The aim here is to find which of 14 crystals that contain carbon has a transverse speed of sound of 4.8 km/s within 0.1 km/s, calculating the transverse speed of sound with PET-OMAD-S in UPET 0.3.1 for one candidate at a time.

The candidates are listed below together with their mean atomic mass, known in advance.

| candidate | mean atomic mass (u) |
|---|---|
| Si2GeC (P-4m2) | 35.2 |
| TaNbC2 (Pmm2) | 74.5 |
| TaSi5C6 (R3) | 32.8 |
| HfNbC2 (P4/mmm) | 73.9 |
| HfVWC2 (R3m) | 87.5 |
| Nb3BC (Pmc2_1) | 60.3 |
| Si2C (Cm) | 22.7 |
| Zr2Ti2CN3 (R3m) | 41.5 |
| ZrTiC2 (Pmmn) | 40.8 |
| NbInC2 (P6_3mc) | 57.9 |
| TaNbWC3 (P3m1) | 82.3 |
| Zr2Ti2C3N (R-3m) | 41.0 |
| HfTi4CN4 (R3m) | 43.8 |
| SiC7 (P3m1) | 14.0 |

For crystals that contain carbon, previous results indicate that the transverse speed of sound is mostly lower when the mean atomic mass is higher, and the search made use of this.

The search begins with ZrTiC2, which gives a transverse speed of sound of 5.1 km/s. The value is too high, which points to a crystal with a higher mean atomic mass, and HfTi4CN4, whose mean atomic mass is 43.8 u, yields 4.7 km/s. This is the crystal that was sought, and the search ends here.